The degree of spin polarisation near the Fermi level of 15 crystals of space group Pmmm that contain platinum is not yet known. One with 26.4 %, within 2.0 %, is wanted. They are calculated one at a time with PBE in VASP 6.6.1. The structures were not relaxed with the method used here. They were relaxed with PBEsol first. The mean atomic mass of each candidate is already known:

```
candidate    mean atomic mass (u)
Fe2PdPt                    103.30
FeNiPdPt                   104.01
CoNiPt2                    126.95
MnFe3Co2Pt2                 91.31
MnFeNiPt                    91.14
Fe2Ni3Pt3                  109.13
Ni3Pt                       92.79
Mn2Ni3Pt3                  108.90
MnFe3Ni2Pt2                 91.25
Ni3Pd2Pt3                  121.77
FeCo2Pt                     92.20
Co2Ni3Pt3                  109.90
MnFe3Pd2Pt2                103.18
Mn2Ni5Pt                    74.80
FeCoNiPt                    92.14
```

In crystals of space group Pmmm that contain platinum, mean atomic mass and degree of spin polarisation near the Fermi level mostly rise together, according to earlier results. So a higher mean atomic mass points to a higher degree of spin polarisation near the Fermi level. This guides the choice. The first candidate is Fe2PdPt. Its degree of spin polarisation near the Fermi level comes out at 46.6 %. The value is too high. So the next pick is MnFeNiPt, whose mean atomic mass is lower, at 91.14 u. It gives 25.1 %. This crystal matches the target. The search ends after two runs.